## Search over biaxial strain in the (001) plane for the target maximum zone-centre phonon frequency without LO shift of SiGe2 (I-4m2)

Runs with MACE-MPA-0 in MACE determine at which biaxial strain in the (001) plane the maximum zone-centre phonon frequency without LO shift of SiGe2 (I-4m2) equals 343 cm⁻¹, within 1 cm⁻¹. For this question, the workflow performs runs at -1, 0, +1 and +2 % and at no intermediate setting.

The search begins at 0 %, with a result of 335 cm⁻¹. The value lies below the target. A single run gives no direction, so we try -1 % next and obtain 343 cm⁻¹. With 343 cm⁻¹ at -1 %, the result falls within tolerance, and the search stops after two runs.